This entry tracks the search for the biaxial strain in the (010) plane that brings the mean nearest-neighbour distance of LaScSi2O7 (C2) to 1.745 Å, within 0.001 Å, using r2SCAN calculations in VASP 6.6.1. Runs exist for 0, +0.8, +1.6 and +2.4 % and for no other settings.

The first run, at 0 %, gives 1.734 Å. So far the result is too low. We know that stretching a crystal usually moves its atoms apart, so the search moves to +0.8 %. That run gives 1.738 Å. From the last two runs, a linear estimate gives roughly +2.20 %. The next run is at +2.4 %, the nearest available, and gives 1.745 Å. That result is within the tolerance, which ends the search.

Below is every run from this entry, sorted by when it was made.

```
strain (%)  mean nearest-neighbour distance (Å)
0                                         1.734
0.8                                       1.738
2.4                                       1.745
```